Which of these 8 crystals that contain tin has a longitudinal speed of sound of 5.10 km/s, within 0.10 km/s? To find out, we calculate the longitudinal speed of sound candidate by candidate, with PBEsol in the unnamed code. For reference, we list the volume per atom of each candidate. These values come from earlier calculations.

| candidate | structure | volume per atom (Å³) |
|---|---|---|
| Si3Sn3N8 | Cc | 13.37 |
| Ti2SnPbO6 | I4mm | 13.01 |
| InAu2Sn | P-6m2 | 22.03 |
| BaSnO3 | cubic perovskite | 14.01 |
| ZnCuAgSnS4 | I-4 | 20.78 |
| CuAuPd4Sn2 | Pmmm | 15.83 |
| Si3Ge2SnN8 | Cc | 12.06 |
| PdSn2 | fluorite | 22.30 |

The choice is guided by what earlier results show for crystals that contain tin. Within this group, a larger volume per atom mostly comes with a lower longitudinal speed of sound.

The first candidate is InAu2Sn, and its longitudinal speed of sound comes out as 3.21 km/s. The result is below the target. We therefore choose a candidate with a smaller volume per atom, namely CuAuPd4Sn2 at 15.83 Å³, and obtain 4.17 km/s. That lies below the target, so we look for a smaller volume per atom. The choice is Si3Sn3N8, whose volume per atom is 13.37 Å³, and the result is 7.01 km/s. From a linear estimate based on the last two runs, the target should lie at a volume per atom near 15.02 Å³. The closest candidate left is BaSnO3, with 14.01 Å³. Its result is 6.23 km/s. At this point the search has found no crystal that fits. The wanted volume per atom should lie between 14.01 Å³ and 15.83 Å³, as the results and the guiding rule indicate, and no candidate left to try lies in that range. Across four runs, the closest value was 4.17 km/s, for CuAuPd4Sn2.